Task: find the share of N replaced by C at which Ta4Nb2N3 (Cm) has a lattice parameter b of 9.36 Å (tolerance 0.01 Å). Calculations are run with MACE-MPA-0 in MACE. Only the settings 0, 33.3, 66.7 and 100 % are available for calculation.

Starting at 0 %, a value of 9.29 Å is found. Since the first run, at the outermost setting, came out too low, the search is confined to the settings on one side of it. The next run, at 33.3 %, gave 9.31 Å. Right direction, too short a step. A run further on, at 100 %, gives 9.41 Å. The last two runs, joined by a straight line, put the target near 67 %. At 66.7 %, the nearest available setting, 9.36 Å is obtained. This falls within the tolerance, so no further settings were tried.

All runs described above are listed below in the order in which they were carried out.

| share replaced (%) | b (Å) |
|---|---|
| 0 | 9.29 |
| 33.3 | 9.31 |
| 100 | 9.41 |
| 66.7 | 9.36 |